At which biaxial strain in the (0001) plane does the in-plane stress of CaLiAlF6 (P-31c) come to −1.7 GPa, within 0.2 GPa? We find out with PET-OMat-S in UPET. The runs exist for -1.5, -0.75, +0.75 and +1.5 %, and for no other settings.

We start at +0.75 %. The result is 0.8 GPa.

Physics points the way here: more stretching needs more tensile stress. With the value too high, we pick −1.5 %. The result is −1.7 GPa. This is close enough. We end the search here.